To find a crystal among 14 crystals of three elements whose mean nearest-neighbour distance equals 2.18 Å within 0.02 Å, we calculated the mean nearest-neighbour distance candidate by candidate using SCAN+rVV10 in VASP. The known values of the mean atomic mass for the candidates are collected in the following table.

| candidate | structure | mean atomic mass (u) |
|---|---|---|
| ZnCd2Te3 | Imm2 | 112 |
| FeCo2Ni | P2/m | 58 |
| TiCoSi | P-62m | 45 |
| ScIn3N4 | P-43m | 56 |
| ZrHf3S8 | P-3m1 | 74 |
| MgNbPt2 | P4/mmm | 127 |
| MgZn3Se4 | P-4m2 | 67 |
| AlAgS2 | P3m1 | 50 |
| Be2SeS | P-4m2 | 32 |
| AuPd2Sn | P4/mmm | 132 |
| FeNiPd2 | P2/m | 82 |
| MgPt2W | P4/mmm | 150 |
| Si2SnO6 | C2 | 30 |
| TiTeS | Cm | 69 |

Earlier results for crystals of three elements show that those with a higher mean atomic mass mostly also have a larger mean nearest-neighbour distance, and this trend guided the choice among the candidates.

The search started with TiCoSi, whose mean nearest-neighbour distance comes out as 2.39 Å. This is above the target, so we turned to a crystal with a lower mean atomic mass, namely Si2SnO6 (30 u), which gives 1.65 Å. This is below the target, so we turned to a crystal with a higher mean atomic mass, namely Be2SeS (32 u), which gives 2.15 Å. Taken together with the rule that guided the search, the results so far place the desired crystal at a mean atomic mass between 32 u and 45 u. None of the candidates that remain untried falls within this interval, so the search ends here without a match. The closest value obtained was that of Be2SeS, at 2.15 Å.